This section describes a search among 12 crystals of space group Pm for a Debye temperature of 197.29 K, within a tolerance of 10.00 K. Each candidate was calculated in turn with PET-MAD-S 1.6 as implemented in UPET 0.3.1.

Earlier calculations give the mean nearest-neighbour distance of every candidate. These values are collected in the table below.

| candidate | mean nearest-neighbour distance (Å) |
|---|---|
| Ta8CN7 | 2.01 |
| Al4SbAs2P | 2.45 |
| AlIn4SbAsP3 | 2.56 |
| Si5Ge2SnC4 | 1.97 |
| Al2In8Sb3AsP6 | 2.57 |
| Si10GeSn | 2.37 |
| Hf2TaCN2 | 2.22 |
| Ge2SnPb | 2.62 |
| Hf3TaSi3Ge | 2.56 |
| Hf2Ge3SnN8 | 1.90 |
| HfSiC2 | 1.95 |
| Sn2Te2SeS | 2.76 |

For crystals of space group Pm, earlier results indicate that the Debye temperature is mostly lower where the mean nearest-neighbour distance is larger. The choice of candidates follows this trend.

Starting with Sn2Te2SeS, we obtain a Debye temperature of 146.27 K.

This is below the target, so we turned to Ge2SnPb, whose mean nearest-neighbour distance of 2.62 Å is smaller. Its result is 196.89 K.

The search is complete: this is the crystal being looked for.